A crystal with a density of 4.673 g/cm³ within 0.060 g/cm³ is sought among 8 crystals that contain zinc. The calculations, performed one candidate at a time, employ r2SCAN0 in the unnamed plane-wave code. The candidates and their known mean atomic mass are listed as follows.

\begin{tabular}{lrr}
\hline
candidate & structure & mean atomic mass (u) \\
\hline
Zn2GaAgTe4 & I-42m & 102.3 \\
ZnCu2SnSe3S & Cm & 72.5 \\
ZnAg2SnSe3S & Cm & 83.6 \\
ZnCuAgGeS4 & I-4 & 54.7 \\
ZnCuAgSiS4 & I-4 & 49.1 \\
ZnCuAgSnS4 & I-4 & 60.5 \\
ZnAu2SnSe3S & Cm & 105.9 \\
TiZnCuAgS4 & I-4 & 51.6 \\
\hline
\end{tabular}

Earlier results for crystals that contain zinc show that those with a higher mean atomic mass mostly also have a higher density. This tendency guides the choice of candidates.

1. The initial candidate, ZnCuAgGeS4, returns a density of 4.548 g/cm³.
2. The value lies below the target. The next candidate, ZnCuAgSnS4, has a higher mean atomic mass of 60.5 u and gives 4.710 g/cm³.

With this result, the desired crystal has been found after two runs in total.